The aim is to find the biaxial strain in the (0001) plane that brings the volume per atom of SiGeSn2 (R3m) to 30.347 Å³, with a tolerance of 0.100 Å³. Runs were done with PBE in Quantum ESPRESSO 7.5. Only a fixed set of settings can be used for the runs, namely 0, +1.2, +2.4 and +3.6 %.

At 0 %, a value of 28.983 Å³ is obtained. The value so far is too low. Since stretching a crystal usually gives it more volume, the next run uses +1.2 %, which gives 29.509 Å³.

The linear estimate based on the last two points is about +3.1 %. Since +3.6 % is the nearest setting that can be used, it was run next and yields 30.579 Å³. Since the target falls between the values obtained at +1.2 % and +3.6 %, a run at +2.4 % was made, giving 30.064 Å³. The search ends without a match. The settings +2.4 % and +3.6 % are neighbours and bracket the target of 30.347 Å³, yet both results lie outside the tolerance. +3.6 % comes closest, giving 30.579 Å³, and linear interpolation places the target at about +3.1 %.